Problem: at which pressure does the lattice parameter c of SrCaRu2O6 (P4/mmm) reach 7.789 Å, within 0.008 Å? We answer this with MACE-MPA-0 calculations in MACE. Calculations are available only at the following settings: 0, 4, 8 and 12 GPa.

Starting at 0 GPa, the calculation yields 7.891 Å.

Recall that pressure usually shortens the lattice parameters. The value so far being too high, the next run takes 4 GPa, and the result is 7.835 Å.

From a linear estimate based on the last two results, the target lies near 7.3 GPa. At 8 GPa, the closest setting, the result is 7.785 Å.

We have reached the target of 7.789 Å within the tolerance, so we stop.